# Finding a crystal with a target band gap among crystals of space group Pc

Among 10 crystals of space group Pc, which has a band gap of 4.157 eV, within 0.200 eV? To find out, we calculated the band gap of one candidate at a time with r2SCAN in VASP. Before these calculations, the structures were relaxed with a different method, PBEsol. Before the search, the mean atomic mass of each candidate was already available. It is listed below.

```
candidate	mean atomic mass (u)
BaHg2Si2Te7	124
Al3InO6	29
Mg2SiGeN4	26
BaHg2Si2Se7	96
As4SeS	68
BaHg2Si2S7	68
Li2BeSiO4	14
TiSnS4	49
BeAg2SiO4	40
Na2AlGaO4	26
```

Among crystals of space group Pc, a higher mean atomic mass mostly goes with a smaller band gap, according to earlier results. This guides which candidate to try next. A first calculation for As4SeS gives 0.000 eV. This is below the target, so we turned to Li2BeSiO4, whose mean atomic mass of 14 u is lower. Its result is 6.855 eV. A linear estimate from the last two results places the target near a mean atomic mass of 35 u. The closest remaining candidate is BeAg2SiO4, at 40 u, which gives 1.460 eV. This is too low, so the next candidate should have a lower mean atomic mass. We chose Mg2SiGeN4, with a mean atomic mass of 26 u, which gives 4.044 eV. The search is complete: this is the crystal being looked for.